In this exercise, we look for the biaxial strain in the (10-10) plane at which Cr2AlC (P6_3/mmc) has a density of 5.27 g/cm³, to within 0.01 g/cm³. The calculations use PET-OMat-S in UPET. The settings you can choose from are 0, +1, +2 and +3 %, and nothing in between can be run.

At 0 %, the first calculation gives 5.35 g/cm³. So far the value is too high. Since stretching a crystal usually lowers its density, the next run uses +2 %, which gives 5.19 g/cm³. The linear estimate from the last two runs is about +1.0 %. Of the available settings, +1 % is nearest. It gives 5.27 g/cm³. This lies within the tolerance of the target, so no further runs are needed.

The table below lists all the runs described above, in the order in which they were made.

```
strain (%),density (g/cm³)
0,5.35
2,5.19
1,5.27
```